# Which of the crystals that contain nitrogen has the wanted shear modulus

Question: which of 12 crystals that contain nitrogen has a shear modulus of 53.0 GPa, within 5.0 GPa? We calculate the shear modulus with SevenNet-0 in SevenNet, one candidate at a time. Known volumes per atom of the candidates, from earlier calculations:

```json
[
  {"candidate": "Nb3Mo2C2N3", "structure": "Amm2", "volume per atom (Å³)": 10.959},
  {"candidate": "YAlN2", "structure": "P3m1", "volume per atom (Å³)": 14.645},
  {"candidate": "Ti6C5N", "structure": "P-3m1", "volume per atom (Å³)": 10.095},
  {"candidate": "TaNb3N4", "structure": "C2", "volume per atom (Å³)": 11.054},
  {"candidate": "LaCN2F", "structure": "Cmcm", "volume per atom (Å³)": 13.470},
  {"candidate": "GaInAsN", "structure": "R3m", "volume per atom (Å³)": 19.715},
  {"candidate": "Zr3HfN4", "structure": "C2/m", "volume per atom (Å³)": 12.152},
  {"candidate": "Si3Ge3N8", "structure": "R3", "volume per atom (Å³)": 10.612},
  {"candidate": "Lu3Si5N9O", "structure": "Pbcm", "volume per atom (Å³)": 11.677},
  {"candidate": "AlIn2N3", "structure": "P6_3mc", "volume per atom (Å³)": 14.190},
  {"candidate": "AlGa4PN4", "structure": "Imm2", "volume per atom (Å³)": 13.274},
  {"candidate": "NbMo2CN2", "structure": "P3m1", "volume per atom (Å³)": 10.713}
]
```

The choice is guided by earlier results for crystals that contain nitrogen, in which a larger volume per atom mostly meant a lower shear modulus.

The first crystal calculated is Zr3HfN4. Result: 98.3 GPa. The result is above the target, so we move to a larger volume per atom. YAlN2 has 14.645 Å³ and gives 30.7 GPa. A straight line through the last two results puts the target at a volume per atom of about 13.823 Å³. Of the candidates left, LaCN2F comes nearest, at 13.470 Å³, and gives 34.6 GPa. The result is below the target, so we move to a smaller volume per atom. AlGa4PN4 has 13.274 Å³ and gives 53.1 GPa. This crystal meets the condition, and the search ends here.